# Finding the pressure that gives VFeP2S6 (C2) a wanted volume per atom

Calculations with rVV10 in the unnamed code are used to determine the pressure at which the volume per atom of VFeP2S6 (C2) comes to 18.987 Å³, within a tolerance of 0.080 Å³. In answering it, we can draw only on calculations at 0, 1, 2, 3 and 4 GPa, the settings at which runs are possible.

Starting at 0 GPa, we obtain 19.488 Å³. The result up to this point is too high. It is known that pressure lowers the volume per atom, so the setting has to be shifted accordingly, and with 1 GPa the calculation gives 18.962 Å³. That is within the tolerance around the target of 18.987 Å³, which brings the search to an end. By interpolating between the results, we estimate that 18.987 Å³ exactly would correspond to about 0.95 GPa.